Using FLEUR MaX-R8.1 with PBEsol, several runs were made to find the pressure at which CaMg2As2 (P-3m1) has a minimum direct gap of 1.583 eV, allowing a difference of 0.010 eV. Only a fixed set of settings is available for the runs, namely 0, 1, 2, 3 and 4 GPa.

At 3 GPa, the first calculation gives 1.807 eV. The value is above the target. Since a single run does not show the direction, a second run at 1 GPa is needed, and it gives 1.660 eV. Drawing a straight line through the last two results puts the target at about 0.0 GPa. The closest available setting is 0 GPa, and there the value is 1.579 eV. Since this lies within the tolerance, no further runs are needed.